Search over share of Te replaced by S for a set lattice parameter c of ZrVTe8 (P422)

The question is which share of Te replaced by S brings the lattice parameter c of ZrVTe8 (P422) to 6.505 Å, within 0.030 Å. Calculations with PBEsol in GPAW 26.7.0 answer it. The available settings are 0, 62.5, 87.5 and 100 %. No others can be run.

First setting: 100 %. Result: 6.206 Å. The first setting lay at the edge of the range. The resulting value was too low. The search could only continue in one direction. It continued with 87.5 %. The value there is 6.287 Å.

The linear estimate from the last two runs is about 54 %. The closest setting on offer is 62.5 %. The result is 6.490 Å. This is within the tolerance. The search ends.